Searching among crystals that contain vanadium for a chosen density

Which of 9 crystals that contain vanadium has a density of 4.48 g/cm³, within 0.20 g/cm³? To answer this, the density of one candidate after another is calculated with SevenNet-0 in SevenNet.

The mean atomic mass is already known for each candidate and is listed in the following table.

```
candidate     structure  mean atomic mass (u)
V6CN2              P312                    38
TiVO4              Cmmm                    27
VMn2Al          Heusler                    47
TaVCN             P-6m2                    64
Li2NbVO6             R3                    25
TiVO3               R3c                    29
Ta2V2Si4AsP3       I4mm                    62
V2W3C5            P-6m2                    71
Hf2Ti3VN6            Cm                    53
```

In earlier results for crystals that contain vanadium, candidates with a higher mean atomic mass have mostly had a higher density. This is used here to narrow the choice. The search starts with TaVCN. Its calculated density is 9.23 g/cm³. To bring the value down toward the target, we move to a lower mean atomic mass with TiVO3, whose mean atomic mass is 29 u. Its result is 4.49 g/cm³. That value is close enough to the target of 4.48 g/cm³, so this crystal is the one sought.